Which of 10 crystals that contain calcium has a band gap of 3.418 eV, within 0.100 eV? I worked through them one at a time with r2SCAN calculations in VASP 6.6.1.

Earlier calculations give the formation energy of each candidate, listed in the table below.

| candidate | formation energy (eV/atom) |
|---|---|
| CaF2 (Pnma) | -4.2256 |
| CaLaAlO4 (I4mm) | -3.5349 |
| CaMg2N2 (P-3m1) | -1.0259 |
| CaCuAs (P-62m) | -0.8432 |
| Ca2InPd2 (C2/c) | -0.7683 |
| CaRhO3 (Cmcm) | -1.9563 |
| CaMgHN (I-4m2) | -0.7350 |
| Ca2SeS (P-6m2) | -2.2237 |
| CaWPb2O6 (I4/m) | -2.1785 |
| Ba2Ca2BiPS (I4mm) | -1.4856 |

Among crystals that contain calcium, a higher formation energy has mostly gone with a smaller band gap in earlier results. I relied on that when picking candidates.

The first run, on Ca2SeS, gives 3.058 eV.

The value is too low, so CaLaAlO4 is tried next for its lower formation energy of -3.5349 eV/atom. It gives 3.462 eV.

So this is the crystal I was looking for.